Here we search for the biaxial strain in the (0001) plane that gives KNbO3 (R3m) a volume per atom of 12.66 Å³, within 0.02 Å³. Each run is a calculation with PET-MAD-S 1.6+D3(BJ) in UPET. For this question, the runs are limited to -2.25, -1.5, -0.75 and 0 %. Other settings cannot be computed here.

The calculation at 0 % comes first and gives 12.92 Å³.

Our result is too high, so we need to move the setting. We know that stretching a crystal usually gives it more volume. That points us to -1.5 %, which gives 12.65 Å³.

That meets the target: at -1.5 %, the value is 12.65 Å³. We needed two runs to get here.

For exactly 12.66 Å³, interpolation between the runs gives a setting of about -1.444 %.